There are 13 crystals that contain gallium to choose from, and the aim is a minimum direct gap of 0.711 eV, within 0.100 eV. Each candidate's minimum direct gap is computed separately at the r2SCAN+SOC level in the unnamed code. The geometries used here are those obtained from an earlier relaxation with r2SCAN. For each candidate, the mean atomic mass is available beforehand, as shown below.

| candidate | mean atomic mass (u) |
|---|---|
| Ga3In2N5 (I-4m2) | 50.9 |
| LiGaMo2O8 (P-1) | 33.0 |
| Ga3In2P5 (I-4m2) | 59.4 |
| Ga2O3 (Pna2_1) | 37.5 |
| YSc2GaN4 (I4/mmm) | 38.1 |
| Al3Ga2As5 (I-4m2) | 59.5 |
| Ga3In2As5 (I-4m2) | 81.3 |
| Sc2GaIn2N5 (Cm) | 45.9 |
| Al3Ga2Sb5 (I-4m2) | 82.9 |
| Ga3In2As2P3 (R3m) | 68.2 |
| AlGa2N3 (C2/m) | 34.7 |
| AlGa4P4N (R3m) | 44.4 |
| YAlGa2N4 (R3m) | 38.9 |

Among crystals that contain gallium, a higher mean atomic mass has generally gone together with a smaller minimum direct gap in earlier results. The search makes use of this.

The calculation for LiGaMo2O8, the first candidate, yields 4.007 eV. The next candidate, Al3Ga2Sb5, has a higher mean atomic mass, namely 82.9 u, since the last result was too high. Its value is 0.773 eV. The result agrees with the target of 0.711 eV to within the tolerance, so this crystal is the one required.